We searched for the share of Ga replaced by Al that brings the density of ScNbGa2Sb2 (Amm2) to 6.2 g/cm³ within 0.1 g/cm³, calculating each setting with PBEsol in VASP. The available runs are restricted to 0, 25, 50, 75 and 100 %, and intermediate settings were not computed.

A first calculation at 25 % yields 7.1 g/cm³. Since the value is too high and one run cannot tell which way to go, we checked 0 % as well and found 7.4 g/cm³. From a straight line through the two latest points, the target should lie at about 100 %. The closest setting, 100 %, gives 6.2 g/cm³. With this the target of 6.2 g/cm³ is met within the tolerance, and the search is complete.